# Finding the pressure that gives ZrHfO4 (Pc) a wanted volume per atom

For ZrHfO4 (Pc), we look for the pressure that brings the volume per atom to 11.57 Å³, within 0.04 Å³. Each setting is calculated with PBE, using CP2K. The available settings are 0, 2.5, 5, 7.5 and 10 GPa. Runs at other values are not possible.

The first run, at 0 GPa, gives 11.74 Å³. So far the result is too high. From physics we know that pressure lowers the volume per atom. Following that, the next run is at 5 GPa, which gives 11.40 Å³. A straight line through the last two runs reaches the target at about 2.5 GPa. The nearest available setting is 2.5 GPa, which gives 11.58 Å³. The result falls within the tolerance. No further runs are needed.

The table below lists all runs described above, in the order in which they were made.

```
pressure (GPa)  volume per atom (Å³)
0                              11.74
5                              11.40
2.5                            11.58
```